# Extinction coefficient at 589 nm of InTe (rock salt) and the strain along [110] under uniaxial stress required for a given value

Which strain along [110] under uniaxial stress gives InTe (rock salt) an extinction coefficient at 589 nm of 3.01, to a tolerance of 0.01? Runs with PBEsol in VASP 6.6.1 settle the question. The available runs are limited to the settings -2, -1, 0, +1 and +2 %.

Starting at 0 %, one obtains 2.94. With the value too low and only one run available, the direction is unknown, and a second run at −2 % returns 2.88. A linear estimate from the last two results places the target near +2.3 %. The closest setting that can be used is +2 %, which yields 3.11. The target falls between the results at 0 % and +2 %. The setting +1 % lies between them, and there the result is 3.01. The setting +1 % gives 3.01, which meets the target. In all, four runs were needed.